Which of 13 crystals of three elements has a minimum direct gap of 1.86 eV, within 0.20 eV? We calculate the minimum direct gap with PBE in VASP, one candidate at a time. The crystal structures were relaxed beforehand with a different method, PBEsol. We do not need to calculate the mean atomic mass. It is known for all candidates:

| candidate | structure | mean atomic mass (u) |
|---|---|---|
| NaLi7O4 | Cm | 11.30 |
| Ga2CdS4 | spinel | 54.30 |
| Si2Ge3Sn | Imm2 | 65.46 |
| ZnGa2Se4 | I-4 | 74.39 |
| Cs2HgF4 | I4/mmm | 77.49 |
| Si3Ge3N8 | Imm2 | 29.59 |
| La4Y2O9 | R3 | 58.50 |
| Ru4SiGe3 | R3 | 81.28 |
| K2SnBr6 | Fm-3m | 75.15 |
| AlInO3 | R3 | 37.96 |
| CsBSe3 | P2_1/c | 76.13 |
| Na2LiS3 | Amm2 | 24.85 |
| LiAlO2 | P4_12_12 | 16.48 |

Earlier results for crystals of three elements show that those with a higher mean atomic mass mostly have a smaller minimum direct gap. We use this to guide the choice.

We begin with Si2Ge3Sn and get 0.58 eV.

The result is too low. We move to a lower mean atomic mass and take AlInO3 (37.96 u). It gives 2.80 eV.

From the last two results, a straight line points to a mean atomic mass of roughly 49.60 u. We take Ga2CdS4, with 54.30 u, as the closest. It gives 1.69 eV.

The search is over after three runs: this crystal is the one we were looking for.